Candidates from a set of 12 point defects in crystals that contain gallium are calculated one at a time with PBEsol in GPAW, until one shows a defect formation energy of 3.239 eV within 0.100 eV. The table below lists the maximum shift of a host atom of each candidate from earlier calculations.

| candidate | crystal structure | defect | max. shift of a host atom (Å) |
|---|---|---|---|
| AlGa5Se3S3 | – | Se-on-Ga antisite (next to 1 Al, 2 S and 1 Se), sheet, cell of 36 atoms | 0.62 |
| TiGa3 | I4/mmm | Ga vacancy (site 2 of 2), cell of 35 atoms | 0.09 |
| Ga2InAu2 | P6_3/mmc | Ga-on-In antisite, cell of 30 atoms | 0.09 |
| AlGaInAs3 | Imm2 | Ga vacancy, cell of 29 atoms | 0.37 |
| Ga5BAs6 | Pmm2 | As vacancy (site 1 of 4), cell of 23 atoms | 0.69 |
| GaAs | zinc blende | Ga vacancy, cell of 53 atoms | 0.26 |
| Ga3BAs4 | P3m1 | As vacancy (site 3 of 4), cell of 31 atoms | 0.38 |
| GaInTeSe | – | Se-on-Te antisite, sheet, cell of 36 atoms | 0.05 |
| BaSrGa4Te8 | C2 | Te vacancy (site 2 of 4), cell of 27 atoms | 0.40 |
| Al2GaAs3 | Cm | As vacancy (site 3 of 6), cell of 35 atoms | 0.55 |
| SrAl2Ga2 | Imm2 | Sr-on-Al antisite (5-fold site), cell of 25 atoms | 0.58 |
| AlGa4As5 | I-4 | Al-on-Ga antisite, cell of 30 atoms | 0.01 |

Among point defects in crystals that contain gallium, a larger maximum shift of a host atom mostly goes with a higher defect formation energy in earlier results. We use this trend to choose the next candidate.

The search begins with the Ga-on-In antisite in Ga2InAu2, which yields 0.107 eV.

This is too low, so we turn to a crystal with a larger maximum shift of a host atom: the Se-on-Ga antisite in AlGa5Se3S3, with 0.62 Å, gives 2.028 eV.

Since the result is too low, the next candidate has a larger maximum shift of a host atom. For the As vacancy in Ga5BAs6 (0.69 Å), we obtain 3.288 eV.

This crystal therefore matches the target of 3.239 eV, and the search stops after three runs.